Finding a crystal with a given ionisation energy among films with (001) faces

Which of 9 films with (001) faces has an ionisation energy of 4.6 eV, within 0.1 eV? To answer this, the ionisation energy was calculated for one candidate at a time with r2SCAN in VASP 6.6.1.

Earlier calculations provide the band gap of each candidate, as given in the table below.

```
candidate	crystal structure	film	band gap (eV)
HfTiO4(001)	C2/m	12.9 Å	3.61
NaCl(001)	rock salt	5.6 Å	5.99
SiN2(001)	Pa-3	4.4 Å	3.54
Pb2TeSe(001)	C2/m	14.5 Å	0.83
Cu2S(001)	P4_32_12	10.4 Å	1.27
HfSnO4(001)	P2_1/c	5.3 Å	3.10
KHgS(001)	C2/m	7.1 Å	1.43
BeO(001)	P4_2/mnm	10.8 Å	6.22
GaAs(001)	Pa-3	10.4 Å	0.89
```

Since, for films with (001) faces, a larger band gap has mostly been found together with a higher ionisation energy, this trend served as a guide for the choice.

Calculation starts with HfTiO4(001), which gives 7.0 eV.

As the value is above the target, Pb2TeSe(001) is chosen next for its smaller band gap of 0.83 eV, and it gives 4.2 eV.

From a straight line through the two most recent results, the target corresponds to a band gap of roughly 1.23 eV. The nearest remaining candidate, Cu2S(001) (1.27 eV), gives 4.6 eV.

This matches 4.6 eV within the tolerance, and the search ends with this crystal.